For BeCd2HgTe4 (Pm), the biaxial strain in the (010) plane is varied until the strain normal to the plane comes within 0.1 % of 0.8 %, with each setting calculated in VASP at the PBE level. Runs are possible at the following settings only: -1.5, -0.75, +0.75 and +1.5 %.

The initial setting is -1.5 %, for which the calculation gives 1.3 %.

Because a crystal that is stretched in a plane usually gets thinner across it and the current value is too high, +0.75 % is chosen for the next run. It yields -0.6 %.

A linear estimate places the target at about -0.91 %. Since -0.75 % is the nearest setting available, the next run is made there, with a result of 0.6 %.

Neither -1.5 % nor -0.75 % gives a result within the tolerance, although the target of 0.8 % lies between their results and no setting exists between them. The nearest result is 0.6 %, obtained for -0.75 %. By straight-line interpolation, the target would be reached at about -0.96 %.

For reference, all runs are tabulated below in order of execution.

```
strain (%)  normal strain (%)
-1.5                      1.3
0.75                     -0.6
-0.75                     0.6
```